The question is at which biaxial strain in the (010) plane the density of Rb2K3Cl5 (C2/m) reaches 2.735 g/cm³, within 0.006 g/cm³. We answer it with PBEsol calculations in VASP 6.6.1. For this question, only the settings -1.2, 0, +1.2 and +2.4 % are open to us in the runs.

We start at 0 % and obtain 2.809 g/cm³. Known from physics: stretching a crystal usually lowers its density. With the current value too high, the search moves to +2.4 % and obtains 2.731 g/cm³. With this, the target of 2.735 g/cm³ is met within the tolerance, and the search stops.